Finding a specified maximum atomic spin moment among crystals that contain manganese

This protocol describes a search through 8 crystals that contain manganese for a maximum atomic spin moment of 2.841 μB, within 0.070 μB. The candidates are calculated one by one with the unnamed plane-wave code at the rVV10 level.

Earlier calculations already give the density of states near the Fermi level for every candidate. These values are collected in the following table.

| candidate | structure | DOS within 0.2 eV of the Fermi level (states/eV per atom) |
|---|---|---|
| MnPSe3 | C2/m | 0.312 |
| Mn2SbPSe6 | R3 | 0.368 |
| Mn3Sn | P6_3/mmc | 0.881 |
| MnGa2S4 | P-3m1 | 0.185 |
| MnGeTe3 | R-3 | 0.459 |
| MnFePBr | Pmm2 | 0.649 |
| Mn2Pb2Te5 | P-3m1 | 0.370 |
| MnAu | CsCl type | 0.627 |

Among crystals that contain manganese, a higher density of states near the Fermi level mostly goes with a smaller maximum atomic spin moment, as earlier results show. We use this to choose which candidate to calculate. The first calculation, for MnPSe3, gives 4.194 μB. That is too high, so a crystal with a higher density of states near the Fermi level is next: MnFePBr, with a density of states near the Fermi level of 0.649 states/eV per atom. It gives 2.356 μB. Joining the two latest results by a straight line, we expect the target near a density of states near the Fermi level of 0.560 states/eV per atom. We take MnAu, whose density of states near the Fermi level of 0.627 states/eV per atom is nearest, and obtain 3.885 μB. After three runs, the search comes to an end without finding the crystal. With a target of 2.841 μB, the results and the guiding rule narrow the density of states near the Fermi level to the range from 0.627 states/eV per atom to 0.649 states/eV per atom. None of the candidates not yet computed lies inside it. The result closest to the target was that of MnFePBr, at 2.356 μB.